Following the film height of WTe2 (single layer) as the biaxial strain in its plane changes, up to the target value

We want the biaxial strain in its plane at which WTe2 (single layer) has a film height of 3.53 Å, give or take 0.01 Å. To find it we run PBEsol calculations with GPAW 26.7.0. Keep in mind, though, that runs are possible at 0, +1, +2 and +3 % and nowhere in between.

We start at 0 %, which gives 3.62 Å.
The first run lay at the limit of the available settings, and its value is too high. Of the settings left, +1 % is taken next. The result is 3.59 Å.
Drawing a straight line through the last two points puts the target near +3.0 %, so we go to +3 %, the closest available setting, and get 3.54 Å.
This lands close enough to 3.53 Å, so we are done after three runs.